**Crystals of space group I-42m: locating a crystal with a chosen formation energy**

We look among 14 crystals of space group I-42m for one with a formation energy of -1.43 eV/atom, within 0.10 eV/atom. The formation energy is calculated for one candidate at a time, with PBEsol in VASP. Known values of mean nearest-neighbour distance from earlier calculations:

```
candidate     mean nearest-neighbour distance (Å)
AlIn3Se4                                     2.65
SrRu2PbO6                                    2.09
CdAu2GeTe4                                   2.69
CaCu2SiTe4                                   2.61
TiAl2PbO6                                    1.97
Mg2GaCuSe4                                   2.46
Mn2GaAgSe4                                   2.47
Zn2InAgTe4                                   2.68
LaTiAl2O6                                    1.97
Cu2AgSbS4                                    2.32
Zr4Ag4Si5Ge3                                 2.69
Cu2HgSiSe4                                   2.38
Rb2KVO8                                      1.81
SrSc2ZrO6                                    2.13
```

This trend holds for crystals of space group I-42m in earlier results: a larger mean nearest-neighbour distance mostly means a higher formation energy. It guides the next choice.

We start with Zr4Ag4Si5Ge3. It gives -0.45 eV/atom.

Too high, so a crystal with a smaller mean nearest-neighbour distance is tried: Cu2HgSiSe4, at 2.38 Å, which gives -0.28 eV/atom.

For Cu2HgSiSe4, the value went the wrong way. The mean nearest-neighbour distance alone does not decide the result. We continue. Since the value is too high, we try SrRu2PbO6. Its mean nearest-neighbour distance of 2.09 Å is smaller. The result is -1.48 eV/atom.

It meets the target within the tolerance. The search ends after three runs.